This memo sets out a search for the biaxial strain in the (0001) plane giving NbSi6C7 (R3m) a density of 3.677 g/cm³ within 0.010 g/cm³, using PBE calculations in the unnamed plane-wave code. Runs are limited to -1, 0, +1 and +2 %, and no intermediate settings are available.

The initial run was made at 0 % and gave 3.711 g/cm³. It is known that stretching a crystal usually lowers its density. As the present value is too high, the next run uses +2 %, which returns 3.588 g/cm³. The last two runs, joined by a straight line, point to about +0.6 %. The run at +1 %, the nearest available, gives 3.648 g/cm³. No available setting is acceptable. The results for 0 % and +1 %, adjacent in the range, lie either side of the target of 3.677 g/cm³ but both outside tolerance. +1 % gives the nearer value, 3.648 g/cm³, and linear interpolation suggests about +0.5 %.

For reference, all runs are tabulated below in chronological order.

```
strain (%)	density (g/cm³)
0	3.711
2	3.588
1	3.648
```